Adjusting pressure to reach a set mean nearest-neighbour distance for Si2SnC (Pmm2)

At which pressure does the mean nearest-neighbour distance of Si2SnC (Pmm2) come to 2.0825 Å, within 0.0020 Å? This is determined by calculations with PBEsol in GPAW. Runs can only be made at the following settings: 0, 2.5, 5 and 10 GPa.

The first run, at 0 GPa, gives 2.0975 Å. Status: the value is too high. It is known that pressure usually brings the atoms closer together. Setting 5 GPa lies on the side this indicates, and its result is 2.0703 Å. Fitting a straight line to the last two results puts the target near 2.8 GPa. A run at 2.5 GPa, the nearest available setting, yields 2.0831 Å. This agrees with the target within tolerance, which ends the search.